## Effect of strain along the line at right angles to a shortest lattice vector under uniaxial stress on the minimum direct gap of ZrHfSe4 (single layer), with a target value in view

The aim is to find the strain along the line at right angles to a shortest lattice vector under uniaxial stress at which ZrHfSe4 (single layer) has a minimum direct gap of 0.457 eV, to within 0.001 eV. I use PBE in CP2K 2026.2. The geometries come from an earlier relaxation with PBEsol. The settings I can compute are limited to -2.4, -1.2, 0, +1.2 and +2.4 %.

At -1.2 %, the result is 0.346 eV. The value falls short of the target. With only one run I cannot tell which way to go, so I try 0 %, which gives 0.438 eV. The last step went the right way but not far enough, so I go on to +2.4 %. It gives 0.460 eV. Runs at 0 % and +2.4 % enclose the target, so I go to +1.2 %. It gives 0.457 eV. The value is close enough to 0.457 eV, so I end the search after four runs.